I looked for the strain along [0001] under uniaxial stress that brings the band gap of Cd2SiGeO6 (R3) to 3.601 eV, within 0.010 eV, using HSE06 in VASP. The structures themselves come from an earlier relaxation with r2SCAN, not with the method used here. Only 0, +0.8, +1.6 and +2.4 % are available as settings for the runs, so intermediate values can't be checked directly.

I started at 0 % and got 3.808 eV.

Since the first run used an extreme setting and its value was too high, the search can only move one way from there. The next run, with +1.6 %, gave 3.673 eV.

Drawing a straight line through the last two results puts the target at roughly +2.45 %. The closest available setting, +2.4 %, gives 3.596 eV.

Good enough, as it's inside the tolerance, and the search ends there.